### Finding the biaxial strain in the (0001) plane that gives Al6AsP5 (P3m1) a chosen density

In this part I wanted to find out at which biaxial strain in the (0001) plane the density of Al6AsP5 (P3m1) reaches 2.56 g/cm³, within 0.01 g/cm³. To answer this I ran calculations with GFN1-xTB in tblite. Only -1, 0, +1 and +2 % could be used as settings in my runs.

For a starting point I chose 0 %. This gave 2.53 g/cm³.

The value so far was too low. Since stretching a crystal usually lowers its density, I moved to -1 %, which gave 2.56 g/cm³.

That is close enough to the target of 2.56 g/cm³, and the search ended after two runs.